## Biaxial strain in the (0001) plane as a route to a target density in NbB2 (P6/mmm)

At which biaxial strain in the (0001) plane does the density of NbB2 (P6/mmm) reach 6.645 g/cm³, within 0.020 g/cm³? Calculations with optB88-vdW in CP2K 2026.2 answer this. Runs could be performed at -2.4, -1.2, 0, +1.2 and +2.4 % and at no other settings.

The first run, at 0 %, gives 6.742 g/cm³. The value so far was too high. Since stretching a crystal usually lowers its density, the next run moved to +2.4 %, which gave 6.561 g/cm³. The last two runs, joined by a straight line, point to about +1.3 %. The closest available setting, +1.2 %, gives 6.652 g/cm³. That result is within the tolerance, and no further runs were needed.

Below, each of the runs described in this section is listed in the order in which it was made.

| strain (%) | density (g/cm³) |
|---|---|
| 0 | 6.742 |
| 2.4 | 6.561 |
| 1.2 | 6.652 |